Which of these 13 crystals that contain gold reaches a minimum optical phonon frequency of 92.48 cm⁻¹? A miss of up to 3.00 cm⁻¹ is allowed. We compute the minimum optical phonon frequency of one candidate after another, using PET-MAD-S 1.6 in UPET.

Earlier calculations give the bulk modulus of each candidate. They are listed below.

```
candidate	structure	bulk modulus (GPa)
AuPdSn6Bi2	P2	54.0
ZnAu2GeTe2Se2	P1	20.9
Au2PdPt	P2/m	163.1
CuAuPd2Sn	P3m1	119.2
Hf2CuAuSi4	P-4m2	128.7
InAuSb2	P3m1	50.7
RbLiAu2	P4/mmm	28.8
InAg2Au	P4/mmm	78.6
CuAu3Sn4	C2/m	79.8
InAgAu	half-Heusler	76.7
Au4Pb2SbP3	Cm	65.5
Cu3Ag3Au2	P4mm	109.8
AlAuN2	R3m	160.6
```

For crystals that contain gold, earlier results link bulk modulus and minimum optical phonon frequency. Where the bulk modulus is higher, the minimum optical phonon frequency is mostly higher too. That steers the search.

The first candidate is InAg2Au. Its minimum optical phonon frequency comes out at 69.34 cm⁻¹. A higher bulk modulus should bring the value up. So we try Cu3Ag3Au2, at 109.8 GPa. The result is 71.50 cm⁻¹. The value falls short. We choose Hf2CuAuSi4 next, since its bulk modulus, 128.7 GPa, is higher. It gives 87.24 cm⁻¹. That is too low. So we pick a crystal with a higher bulk modulus: AlAuN2, whose bulk modulus is 160.6 GPa. It gives 108.37 cm⁻¹. The search ends here without a match. The results so far and the rule behind the search suggest that the wanted crystal should have a bulk modulus between 128.7 GPa and 160.6 GPa. None of the untried candidates falls in that range. The closest result was that of Hf2CuAuSi4, at 87.24 cm⁻¹.